The question addressed here is what strain along [100] under uniaxial stress gives K2TaNbO6 (P4mm) a volume per atom of 12.89 Å³, to within 0.01 Å³. Each step is a calculation with PET-MAD-S 1.6, carried out in UPET 0.3.1. The available settings are limited to -1.5, -0.75, 0, +0.75 and +1.5 %.

Run 1 is at 0 % and gives 12.92 Å³. The current value is too high, and stretching a crystal usually gives it more volume. The search therefore continued with -1.5 %, which produced 12.85 Å³.

Drawing a straight line through the last two results puts the target near -0.64 %. At -0.75 %, the nearest setting available, the value is 12.88 Å³. This is within the tolerance of the target, so the search ends here.

Each run mentioned above appears in the table that follows, listed in the order in which it was carried out.

\begin{tabular}{lr}
\hline
strain (\%) & volume per atom (Å³) \\
\hline
0 & 12.92 \\
-1.5 & 12.85 \\
-0.75 & 12.88 \\
\hline
\end{tabular}